Calculations at the PET-OMAD-S level with UPET were used to find the strain along [110] under uniaxial stress for which the volume per atom of GaBi (zinc blende) equals 31.763 Å³ to within 0.009 Å³. Only the settings -0.5, 0, +0.5 and +1 % could be sampled in the calculations.

The search was started at 0 %, where 31.640 Å³ was found. The value obtained so far was too low. Since stretching a crystal usually gives it more volume, the search moved to +1 %, which gave 31.762 Å³. The target of 31.763 Å³ is thus met within the tolerance, and the search was concluded after two runs.